Which of these 11 crystals with the zinc-blende structure has a minimum direct gap of 2.70 eV, within 0.10 eV? We calculate the minimum direct gap one candidate at a time with HSE06 in the unnamed plane-wave code. The crystal structures were relaxed beforehand with PBE. The table gives the known mean atomic mass of each candidate.

| candidate | mean atomic mass (u) |
|---|---|
| GaSb | 95.74 |
| BAs | 42.87 |
| CdTe | 120.00 |
| GaP | 50.35 |
| InN | 64.41 |
| GaN | 41.87 |
| ZnS | 48.72 |
| InAs | 94.87 |
| AlAs | 50.95 |
| AgI | 117.39 |
| SiC | 20.05 |

Among crystals with the zinc-blende structure, a higher mean atomic mass has mostly gone with a smaller minimum direct gap in earlier results, so that is our guide here.

Our first calculation, for AgI, gives 2.51 eV. That is too low, so we moved to a crystal with a lower mean atomic mass: GaSb, at 95.74 u. It gives 0.47 eV. Contrary to the rule of thumb, GaSb took us further from the target. Clearly the mean atomic mass doesn't decide everything, and the search goes on. Since we fell short, the next candidate is AlAs, whose mean atomic mass is lower at 50.95 u. It comes out at 2.68 eV. So this is the crystal we were looking for, and the search ends after three runs.